Finding a crystal with a set band gap among crystals of space group P-6m2

Among 9 crystals of space group P-6m2, which reaches a band gap of 0.99 eV to within 0.04 eV? GPAW calculations with MS2, one candidate at a time, will tell. All crystal structures had been relaxed with rev-vdW-DF2 before these calculations.

The mean atomic mass of each candidate, known beforehand, is listed below.

\begin{tabular}{lr}
\hline
candidate & mean atomic mass (u) \\
\hline
In2PCl & 74.02 \\
SiGe2C & 46.34 \\
SiPb2C & 113.62 \\
Ga2PCl & 51.47 \\
WMoS4 & 68.01 \\
HfWTe2S2 & 113.61 \\
WMoSe2S2 & 83.64 \\
ReWSe2S2 & 98.69 \\
BN & 12.41 \\
\hline
\end{tabular}

In earlier results for crystals of space group P-6m2, mean atomic masses and band gaps mostly move in opposite directions: a higher mean atomic mass, a smaller band gap. The selection follows this trend.

Starting with ReWSe2S2, the band gap comes out at 0.00 eV.

Below the target. Next is WMoSe2S2, whose mean atomic mass is lower at 83.64 u, with a result of 0.54 eV.

A straight line through the last two results puts the target at a mean atomic mass of about 71.10 u. Nearest among the rest is In2PCl (74.02 u), which gives 0.71 eV.

A straight line through the last two results gives a target mean atomic mass of about 58.18 u. Ga2PCl, at 51.47 u, is the closest one left and yields 0.98 eV.

The crystal fits the target 0.99 eV. The search is finished.